Finding the right biaxial strain in the (001) plane for the minimum direct gap of NbVO5 (Pnma)

For NbVO5 (Pnma), we want a minimum direct gap of 1.868 eV (within 0.005 eV) and ask which biaxial strain in the (001) plane gives it. Calculations with PBEsol in VASP were used to find out. Only the settings 0, +1.2, +2.4 and +3.6 % were possible for the runs.

At +1.2 %, the result is 1.946 eV. Since this is too high and we do not yet know which way the value changes, we also ran 0 %, which gives 1.959 eV. We went in the wrong direction there. Switching to the other side, at +3.6 %, gives 1.869 eV. That lies within the tolerance of the target, so no more runs are needed.